# Matching a required density within crystals that contain vanadium

We search 16 crystals that contain vanadium for a density of 5.503 g/cm³ within 0.200 g/cm³, running MACE-MPA-0 in MACE 0.3.16 on one candidate after another. The mean atomic mass is known beforehand for each candidate:

| candidate | structure | mean atomic mass (u) |
|---|---|---|
| ZrNbVN3 | I4mm | 46.18 |
| VRuGe2 | Heusler | 74.32 |
| VMnB2 | Amm2 | 31.88 |
| V2Co | antifluorite | 53.61 |
| NaMg14V | P-6m2 | 25.89 |
| VBC | P-6m2 | 24.59 |
| Zr2VRu3Si3 | Amm2 | 68.98 |
| Ta5V3N8 | Amm2 | 73.10 |
| MgV4Mn3O12 | Im-3 | 29.24 |
| Zr2HfVS8 | C2/m | 55.70 |
| VF2 | rutile | 29.65 |
| VMoN | I4_1md | 53.63 |
| VRuSi | half-Heusler | 60.03 |
| V3Au | Pm-3n | 87.45 |
| Sc2TaVO8 | I-4 | 37.48 |
| HfTiTaVSi8 | Cm | 56.91 |

Within crystals that contain vanadium, a higher mean atomic mass mostly means a higher density, as earlier results show. This trend steers the selection.

First, VF2 yields 3.780 g/cm³. The value undershoots, so we select ZrNbVN3, whose mean atomic mass of 46.18 u is higher. This gives 7.021 g/cm³. The linear estimate from the last two results points to a mean atomic mass near 38.44 u. We take Sc2TaVO8 (37.48 u), the nearest of those left, and get 5.569 g/cm³. The result lies within the tolerance, so this is the crystal we look for, found after three runs.